Goal: a lattice parameter c of 5.867 Å (tolerance 0.007 Å) for PtSi (Pnma), by adjusting the pressure. Method: r2SCAN in VASP 6.6.1. I can only run calculations at the following settings: 0, 5, 10 and 20 GPa.

I started at 0 GPa and obtained 5.946 Å. The value so far is too high. Since pressure usually shortens the lattice parameters, I moved to 10 GPa, which gave 5.870 Å. The result lies within the tolerance of the target, so no further runs are needed.